This section concerns the strain along [001] under uniaxial stress needed for the transverse strain of FeCo3Ni3Pd (P-4m2) to reach -0.950 %, within a tolerance of 0.100 %. I ran EAM calculations in LAMMPS at successive settings. Calculations can be carried out only at the following settings: -2.4, -1.2, +1.2 and +2.4 %.

I began at +1.2 % and obtained -0.516 %. Given that a crystal that is stretched in one direction usually shrinks across it, and that the value so far was too high, the appropriate next setting was +2.4 %. At this setting I found -0.971 %.

This is close enough to -0.950 % to fall within the tolerance, so no further runs were needed. From the runs performed, I estimate that exactly -0.950 % corresponds to about +2.34 %.